Calculations with PBE in CP2K are used to find at which biaxial strain in the (10-10) plane the density of Ta2NbN3 (P-6) comes to 11.80 g/cm³, within 0.03 g/cm³. Runs could be performed at -2, -1, 0, +1 and +2 % and at no other settings.

The search begins at 0 %, which gives 11.94 g/cm³. Here the value was too high, and stretching a crystal usually lowers its density. The next setting chosen on that basis was +1 %, giving 11.78 g/cm³.

The result falls within the tolerance, which concluded the search. By interpolation, the value would be exactly 11.80 g/cm³ at about +0.87 %.